# Locating a crystal with a specified longitudinal speed of sound among crystals that contain tantalum

This search aimed to find, among 13 crystals that contain tantalum, one whose longitudinal speed of sound came within 0.08 km/s of 5.12 km/s. Each candidate was calculated in turn with PBE using GPAW 26.7.0.

Earlier calculations had provided the mean nearest-neighbour distance for every candidate. These values are given in the following table.

| candidate | structure | mean nearest-neighbour distance (Å) |
|---|---|---|
| ZrTaB2 | R-3m | 2.3449 |
| Mg7Ta | Fm-3m | 3.0985 |
| TaCo2Rh | P4/mmm | 2.6350 |
| TiTaRu2 | Heusler | 2.7100 |
| TaFeSb | half-Heusler | 2.5783 |
| TaVAl6 | Cmmm | 2.6898 |
| TaNbAl2Fe4 | R-3m | 2.5628 |
| TaNbP2 | Cm | 2.5375 |
| BaTaO3 | cubic perovskite | 2.2341 |
| TaAs | I4_1md | 2.6243 |
| TaNb2B6 | R-3m | 2.0068 |
| Sr2Ta2O7 | Fd-3m | 2.0967 |
| TaSiC2 | P3m1 | 1.9728 |

In selecting candidates, I relied on the trend found earlier for crystals that contain tantalum: those with a larger mean nearest-neighbour distance mostly showed a lower longitudinal speed of sound.

1. For the first candidate, ZrTaB2, the calculation gave a longitudinal speed of sound of 6.31 km/s.
2. The result was too high. A candidate with a larger mean nearest-neighbour distance was therefore chosen, TiTaRu2 at 2.7100 Å, and it gave 5.33 km/s.
3. To bring the value down, the search moved to a larger mean nearest-neighbour distance: Mg7Ta, with 3.0985 Å, gave 5.15 km/s.

This crystal met the target within the tolerance, which concluded the search after three runs.